Adjustment of the mean nearest-neighbour distance of GaIn2Sb3 (P3m1) through the biaxial strain in the (0001) plane

The biaxial strain in the (0001) plane at which the mean nearest-neighbour distance of GaIn2Sb3 (P3m1) reaches 2.739 Å, within 0.001 Å, is determined from calculations with LDA in CP2K. Only the settings 0, +1, +2 and +3 % could be sampled in the runs.

A first run at 0 % gives 2.711 Å. The last value was found to be too low. This points to the side of +2 %, because stretching a crystal usually moves its atoms apart, and a value of 2.733 Å was obtained with that setting. The straight line through the two latest values crosses the target at roughly +2.5 %. Accordingly, +3 % is chosen as the nearest available setting, and 2.739 Å is obtained. This result meets the target within the tolerance. The search was accordingly concluded, three runs having been made in all.

A complete list of the runs, arranged in the sequence in which they were carried out, is given in the table below.

```
strain (%)  mean nearest-neighbour distance (Å)
0                                         2.711
2                                         2.733
3                                         2.739
```